Search over the pressure for a specified lattice parameter a in Ta2W2MoN5 (C2)

For Ta2W2MoN5 (C2), we look for the pressure giving a lattice parameter a of 6.436 Å, accepting results within 0.002 Å. The calculations use PET-OMat-S in UPET. Calculations can be carried out only at 0, 2, 4, 6 and 8 GPa, so any answer is restricted to these settings.

At 0 GPa, the initial run yields 6.481 Å. Because pressure usually shortens the lattice parameters and the current value is too high, the workflow selects 2 GPa as the next setting. It returns 6.469 Å. A linear estimate from the last two results puts the target at roughly 7.5 GPa, so the next run is at 8 GPa. It gives 6.435 Å. This meets the target of 6.436 Å within the tolerance, which concludes the search.